Using SevenNet-0 in SevenNet, we calculate the volume per atom of candidates from a set of 11 crystals of space group Pm that contain arsenic, one at a time, until one lies within 0.300 Å³ of 29.902 Å³.

We already know the mean atomic mass of all candidates. Here it is:

```
candidate    mean atomic mass (u)
B6Sb2AsP3                   39.69
GaInSbAs                    95.31
Ga6Sb2AsP3                  69.14
Al6Sb2AsP3                  47.77
In8As5P3                    86.63
Al3InAs2P2                  50.94
In4Sb2AsP                  101.09
AlInBiAs                   106.43
AlGaSbAs                    73.35
In6Sb2AsP3                  91.69
Ga3In3SbAs5                 87.50
```

Within crystals of space group Pm that contain arsenic, earlier results link the two properties. Crystals with a higher mean atomic mass mostly have a larger volume per atom, and we pick the next candidate with this in mind. The first candidate is Al6Sb2AsP3, and its volume per atom comes out as 23.756 Å³. Too low. We pick AlGaSbAs, whose mean atomic mass is higher at 73.35 u, and obtain 26.720 Å³. Drawing a straight line through the last two points, we expect the target near a mean atomic mass of 100.81 u. We pick In4Sb2AsP (101.09 u), the nearest remaining, and get 32.189 Å³. Fitting a straight line to the last two results gives a mean atomic mass of about 89.49 u. The best match left is Ga3In3SbAs5 (87.50 u), which comes out at 27.690 Å³. From a straight line through the last two results, the target should sit at a mean atomic mass of about 94.18 u. GaInSbAs, with 95.31 u, is the nearest remaining candidate and gives 29.856 Å³. With this result, the crystal we were after has been found.